This search looks for the biaxial strain in the (0001) plane that gives LiAlO2 (R-3m) a band gap of 5.91 eV ± 0.07 eV. The runs are made with PBEsol in VASP 6.6.1. The available settings are limited to -2.4, -1.2, 0, +1.2 and +2.4 %.

The search starts at 0 %. The result is 6.37 eV. This is too high. One run does not show which way to go, so a second run follows at +1.2 %. It gives 6.03 eV.

That moved toward the target but stopped short. A run further on, at +2.4 %, gives 5.69 eV. No setting meets the target. The target 5.91 eV falls between the results for +1.2 % and +2.4 %, which are neighbours. Both miss the tolerance. The nearer one is +1.2 %, at 6.03 eV. Linear interpolation gives about +1.6 %.

Below is every run from this search, earliest first.

\begin{tabular}{lr}
\hline
strain (\%) & band gap (eV) \\
\hline
0 & 6.37 \\
1.2 & 6.03 \\
2.4 & 5.69 \\
\hline
\end{tabular}